We want the pressure at which the volume per atom of H4C8N (P-1) comes to 9.503 Å³, give or take 0.050 Å³, and we are finding it with rVV10 in the unnamed code. Runs are only possible at 0, 0.5, 1, 1.5 and 2 GPa.

At 0.5 GPa, the starting point, the result is 9.790 Å³. So far the result is too high. Since pressure lowers the volume per atom, we moved to 1.5 GPa next, and that gave 9.326 Å³.

From the last two points, a straight line hits the target at roughly 1.12 GPa. The closest setting on offer is 1 GPa, with a result of 9.534 Å³. This is close enough to the target of 9.503 Å³, and we stop after three runs.